This section describes how I searched 10 crystals that contain lead for an elastic constant C11 of 114.60 GPa (within 2.00 GPa), computing the elastic constant C11 for each candidate in turn with vdW-DF-cx in SIESTA.

Earlier calculations provide the formation energy for each candidate, as listed in the following table.

| candidate | structure | formation energy (eV/atom) |
|---|---|---|
| Li2SnPb | P4/mmm | -0.32 |
| Pb4Bi2O | I4/mmm | -0.27 |
| Cd2Pb | antifluorite | 0.26 |
| HgPbTe2 | R-3m | -0.25 |
| Sr3PbO | Pm-3m | -1.72 |
| GePbO2 | P4mm | -1.25 |
| YPbPTe | P4/mmm | -0.78 |
| Ca3PbO | Pm-3m | -1.77 |
| GeSnPb2 | P-4m2 | 0.26 |
| Ba3PbO | Pm-3m | -1.63 |

Earlier results for crystals that contain lead show that those with a higher formation energy mostly have a lower elastic constant C11. I used this to guide the choice of the next candidate. For the first candidate, Li2SnPb, the calculation gives 57.04 GPa. The value is below the target. Moving to a lower formation energy, I calculated Ca3PbO, whose formation energy is -1.77 eV/atom, and found 115.81 GPa. With this result, the crystal meets the target value 114.60 GPa, and no further candidates were needed.